Here the strain along [001] under uniaxial stress is varied until the volume per atom of Si7Sn3 (I-4m2) comes to 23.67 Å³, allowing 0.01 Å³ either way. Each run is a PET-OMAD-S calculation in UPET 0.3.1. Runs can be set up at -1.5, -0.75, 0, +0.75 and +1.5 %, but not at any setting other than these.

A first run at 0 % comes out at 23.78 Å³. So far the result is too high, and because stretching a crystal usually gives it more volume, the search moves to -0.75 %. That run gives 23.72 Å³.

Fitting a straight line to the last two runs gives roughly -1.37 %. Taking the nearest available setting, -1.5 %, the result is 23.67 Å³. That falls within the tolerance around the target, which ends the search.